Goal: among 14 crystals that contain tantalum, find one whose mean nearest-neighbour distance is 2.2131 Å, allowing 0.0200 Å either way. We run PBEsol in GPAW for one candidate at a time.

Here are the candidates with their known mean atomic mass:

\begin{tabular}{lrr}
\hline
candidate & structure & mean atomic mass (u) \\
\hline
K2TaNbO6 & Pmm2 & 44.80 \\
TiTaC & P3m1 & 80.28 \\
SrTaPbBiO6 & Cm & 78.07 \\
Zr2HfTaSi4 & Pmmm & 81.78 \\
ZrTiTaN3 & P3m1 & 60.34 \\
Lu2MgTa & Heusler & 138.80 \\
LaTaSiGeO8 & I-4m2 & 45.71 \\
TiTa3Mo4 & Cmm2 & 121.81 \\
TaRu & Cmmm & 141.01 \\
Ti3TaC4 & Pm-3m & 46.57 \\
K2TaBiO6 & Fm-3m & 56.41 \\
Li2TaVGa2S8 & C2/m & 45.84 \\
Ta2AsP & Cm & 116.95 \\
TaNb3C4 & Pm-3m & 63.46 \\
\hline
\end{tabular}

Earlier results for crystals that contain tantalum show that those with a higher mean atomic mass mostly have a larger mean nearest-neighbour distance. We use that to pick the next candidate. Our first calculation is for K2TaBiO6. The result is 2.1718 Å. Too low, so the next candidate should have a higher mean atomic mass. We take ZrTiTaN3 (60.34 u) and get 2.1711 Å. For ZrTiTaN3, the value went the wrong way despite the rule of thumb. Clearly the mean atomic mass does not tell the whole story, but we keep going. Since that falls short, we go for a higher mean atomic mass. TaNb3C4, with a mean atomic mass of 63.46 u, gives 2.2217 Å. So this crystal matches within the tolerance, and the search stops here.